The task is to find the pressure at which NbVS4 (Cmmm) has a lattice parameter b of 8.3038 Å, to within 0.0100 Å. The lattice parameter b is calculated with PET-OMat-S in UPET. Only the settings 0, 2, 4 and 8 GPa are available for the runs, so the answer has to be one of these.

We start at 0 GPa. The result is 8.4212 Å.

The value so far is too high. Since pressure usually shortens the lattice parameters, the next setting to try is 4 GPa, which gives 8.3105 Å. At 4 GPa, the value is 8.3105 Å, which meets the target of 8.3038 Å. The search took two runs.